Aim of this experiment: find the pressure that brings the lattice parameter a of MgZnIn4O8 (F-43m) to 8.8521 Å (tolerance 0.0100 Å). Method: PET-OMat-S+D3(BJ), as implemented in UPET. Each run must use one of the settings 0, 3, 6 and 9 GPa. Other settings are not available.

The first run, at 3 GPa, gives 8.9305 Å. Known from physics: pressure usually shortens the lattice parameters. With the current value too high, the search moves to 6 GPa and obtains 8.8748 Å. Since the last step moved toward the target but fell short, we continue in the same direction to 9 GPa, which yields 8.8239 Å. The target of 8.8521 Å is enclosed by the results for 6 GPa and 9 GPa, two neighbouring settings, but the tolerance is met by neither. The nearer result belongs to 6 GPa and is 8.8748 Å. If one joins the two results by a straight line, it crosses the target at about 7.3 GPa.